**Selecting from crystals of space group I4/mmm by density**

This search aims to identify, among 13 crystals of space group I4/mmm, one whose density equals 3.82 g/cm³ within 0.20 g/cm³. The density of each candidate is computed individually with rev-vdW-DF2 in VASP 6.6.1.

The mean atomic mass is already known for each candidate and is listed in the following table.

```
candidate   mean atomic mass (u)
Nb3CN2                        53
NiPb2N2                      100
ZnPb2Se3                     119
Br                            80
LiCu2P2                       39
CuO                           40
Ti2Te2C                       73
Rb                            85
PdSn2                        115
Ca2SiO4                       25
FePb2N2                      100
CuPb2Cl2O2                    83
LaNi2Si2                      62
```

Earlier results show a trend for crystals of space group I4/mmm: those with a higher mean atomic mass mostly have a higher density. Candidates are chosen with this in mind.

For Br, the first candidate, the result is 4.68 g/cm³.

The result lies above the target. Moving to a lower mean atomic mass, the next candidate is LaNi2Si2 (62 u), which gives 6.39 g/cm³.

The value for LaNi2Si2 lies further from the target than before, although the rule of thumb suggested otherwise. Factors other than the mean atomic mass therefore play a role. The search is continued. As the value is too high, a candidate with a lower mean atomic mass is selected, namely Ca2SiO4, with 25 u. Its result is 3.84 g/cm³.

This lies within the tolerance, and the crystal is accordingly the one being looked for.